## Selection from crystals of space group Pm that contain sulfur by volume per atom

For 9 crystals of space group Pm that contain sulfur, the aim was to find one with a volume per atom of 21.979 Å³, within 0.400 Å³. The volume per atom was obtained one candidate at a time, with rVV10 in the unnamed plane-wave code.

The candidates are listed below together with their mean atomic mass, known from before.

| candidate | mean atomic mass (u) |
|---|---|
| Al4Si4TeS3 | 37.0 |
| Cu2C2SN2O | 28.4 |
| Ge4Te2SeS | 82.1 |
| Ag2C2SN2O | 39.5 |
| Ge2SeS | 64.1 |
| ZrTiSe3S3 | 59.0 |
| Au2C2SN2O | 61.8 |
| Sn4TeSeS2 | 93.2 |
| Ge2Sn2Se3S | 81.5 |

In the search, use was made of earlier results for crystals of space group Pm that contain sulfur, which show that a larger volume per atom is mostly found together with a higher mean atomic mass.

The first candidate taken was Ag2C2SN2O, and its volume per atom came out as 17.402 Å³.

Too low, so the search moved to a higher mean atomic mass, choosing Ge2SeS at 64.1 u. It gave 23.410 Å³.

By a linear estimate through the last two results, the target lies at a mean atomic mass of about 58.2 u. Among the remaining candidates, ZrTiSe3S3 is closest, at 59.0 u, and gave 21.900 Å³.

This agrees with the target of 21.979 Å³ within the tolerance, and the search was concluded with this crystal. In total, three runs were made.